Which pressure gives BN (zinc blende) a minimum direct gap of 10.701 eV, within 0.004 eV? Runs with HSE06@PBE in GPAW 26.7.0 are used to find it. The crystal structures were relaxed with PBEsol before these calculations. Runs are available only at 0, 2, 4 and 6 GPa.

The search starts at 4 GPa. The result is 10.672 eV. This is below the target. A second run at 0 GPa is needed to see the trend. It gives 10.617 eV.

A straight line through the last two results meets the target near 6.1 GPa. The run at 6 GPa gives 10.699 eV. The target of 10.701 eV is reached within the tolerance. The search ends here after three runs.